# MoP (WC type): finding the share of P replaced by C for a given density

Which share of P replaced by C gives MoP (WC type) a density of 8.04 g/cm³, within 0.07 g/cm³? Runs with OFR2 in VASP settle this. Only 0, 33.3, 66.7 and 100 % may be used as settings for the runs.

We start at 0 % and obtain 7.35 g/cm³. Since the first run was already at an end of the range and came out too low, all remaining settings lie on one side. 33.3 % is next and gives 7.69 g/cm³. A linear estimate from the last two runs puts the target near 68 %. We take the closest setting, 66.7 %, and obtain 8.08 g/cm³. This is within the tolerance of the target, so the search ends here.

All the runs mentioned so far are given in the table below, in the order of calculation.

| share replaced (%) | density (g/cm³) |
|---|---|
| 0 | 7.35 |
| 33.3 | 7.69 |
| 66.7 | 8.08 |